The task is to find a crystal with an electron mean free path at 300 K of 9.14 nm, within 0.20 nm, among 11 crystals that contain selenium. The electron mean free path at 300 K of each candidate is computed separately with r2SCAN in the unnamed code. The Drude plasma energy of each candidate is known from earlier calculations and is listed below.

```
candidate  structure  Drude plasma energy (eV)
Sc2SeS          R-3m                       3.8
NiTeSe          P3m1                       4.3
PdTeSe          P3m1                       4.7
LaSe       rock salt                       5.5
Sc2PSe          R-3m                       4.4
Sc2GeSe         R-3m                       2.4
PtTeSe          P3m1                       2.5
Sc2TeSe         R-3m                       3.0
NiSe       NiAs type                       5.0
YSe        rock salt                       6.5
Sc2AsSe         R-3m                       4.6
```

For crystals that contain selenium, earlier results indicate that the electron mean free path at 300 K is mostly shorter where the Drude plasma energy is higher. The choice of candidates follows this trend. The first run concerns NiTeSe and gives 7.62 nm. The result falls short of the target. We therefore choose Sc2SeS, whose Drude plasma energy is lower (3.8 eV), and obtain 3.82 nm. This departs from the rule of thumb, since the result for Sc2SeS moved away from the target. The Drude plasma energy is not all that counts. The search continues. Since the last result fell short of the target, Sc2GeSe was tried next, as its Drude plasma energy of 2.4 eV was lower. It gave 19.52 nm. A straight line through the last two results puts the target at a Drude plasma energy of about 3.3 eV. Of the remaining candidates, Sc2TeSe comes nearest (3.0 eV). It gives 3.48 nm. From the last two results, a linear estimate gives a Drude plasma energy of roughly 2.8 eV. Among the candidates left, PtTeSe is nearest with 2.5 eV. The result is 9.06 nm. The result meets the target of 9.14 nm, so this is the crystal that was looked for.